Among 10 crystals that contain lithium, we calculate the maximum atomic spin moment of one candidate at a time with PBEsol in SIESTA 5.4.2, looking for one within 0.1 μB of 0.5 μB.

From previous calculations, the candidates have these values of density of states near the Fermi level:

```
candidate  structure  DOS within 0.2 eV of the Fermi level (states/eV per atom)
Li2TiNiS4       P2/m                                                      0.509
K2LiMnF6       Fm-3m                                                      0.436
LiFePd2O4       C2/m                                                      0.429
LiNiO2         P-4m2                                                      0.602
Na2LiMnF6      Fm-3m                                                      0.421
Li2Mn2AsP       P4mm                                                      0.402
LiVNCl         P-6m2                                                      0.476
Rb2LiMnF6      Fm-3m                                                      0.450
Cs2LiMnF6      Fm-3m                                                      0.473
Li2NbOsO6         R3                                                      0.549
```

Earlier results for crystals that contain lithium offer a useful guide: those with a higher density of states near the Fermi level mostly have a smaller maximum atomic spin moment.

Our first calculation, for Rb2LiMnF6, gives 3.6 μB.

That is too high, so the next pick has a higher density of states near the Fermi level: LiNiO2, at 0.602 states/eV per atom. It gives 0.4 μB.

This crystal fits the target of 0.5 μB, and the search ends here.